Goal: find the biaxial strain in the (001) plane at which ZrRu (CsCl type) has a strain normal to the plane of 1.70 %, give or take 0.20 %. Method: PBE in SIESTA. The settings we could run are -2.4, -1.2, +1.2 and +2.4 %. Nothing in between was computed.

Starting at +2.4 % gives -1.44 %. A crystal that is stretched in a plane usually gets thinner across it. Given that the value is too low, -1.2 % is the sensible next setting, and it gives 0.84 %. The last two runs, joined by a straight line, hit the target at roughly -2.6 %. -2.4 % is the nearest setting I can use, and it gives 1.79 %. Close enough to the target of 1.70 %. Done after three runs.